Target: a band gap of 0.841 eV for GaInAsP (Cm), within 0.004 eV. Setting varied: biaxial strain in the (001) plane. Method: HSE06@PBE in GPAW 26.7.0. The structures used here were first relaxed with PBE. The tabulated values were then calculated on those fixed structures. For this question, the choice is limited to -2.25, -1.5, -0.75 and 0 %, since those are the only settings at which runs are possible.

Starting at 0 %, we obtain 0.778 eV. Starting from an extreme setting, the first result was too low. Settings on that side are exhausted by definition, so we move inward to -1.5 %. The result there is 0.844 eV. That meets the target within the tolerance, which ends the search after two runs. For reference, interpolating between the runs puts exactly 0.841 eV at about -1.432 %.